Determination of the biaxial strain in the (111) plane at which Mg3P2 (Pn-3m) attains a specified density

The biaxial strain in the (111) plane at which the density of Mg3P2 (Pn-3m) reaches 1.991 g/cm³, within 0.004 g/cm³, is sought. It is determined by calculations with SevenNet-0 in SevenNet. Runs are limited to the following settings: -1.5, -0.75, 0, +0.75 and +1.5 %.

Starting at 0 %, the calculation yields 2.023 g/cm³. A value that is too high has been obtained up to this point. Given that stretching a crystal usually lowers its density, the next run is made at +1.5 %. The result is 1.982 g/cm³. Between 0 % and +1.5 % the target must be crossed, so +0.75 % is taken next, with the result 2.002 g/cm³. The search ends without a suitable setting. The neighbouring settings +0.75 % and +1.5 % give results on either side of the target, 1.991 g/cm³, and both lie outside the tolerance. The nearest result, 1.982 g/cm³, belongs to +1.5 %. Linear interpolation places the target at about +1.16 %.